**MnZn (CsCl type): choice of thickness of a film with (110) faces for a target net spin moment per atom**

The target is a net spin moment per atom of 1.579 μB for MnZn (CsCl type), with a tolerance of 0.003 μB. The setting varied is thickness of a film with (110) faces. Each run is a PBE calculation in Quantum ESPRESSO. No setting other than 4.2, 8.5, 12.7 and 17 Å is open for a run.

The first run, at 8.5 Å, gives 1.645 μB. The result is too high. With only one point, the direction is unknown. A second run at 12.7 Å gives 1.588 μB. The direction was right, the distance too short. A run at 17 Å gives 1.580 μB. The result meets the target within the tolerance. No further runs are needed.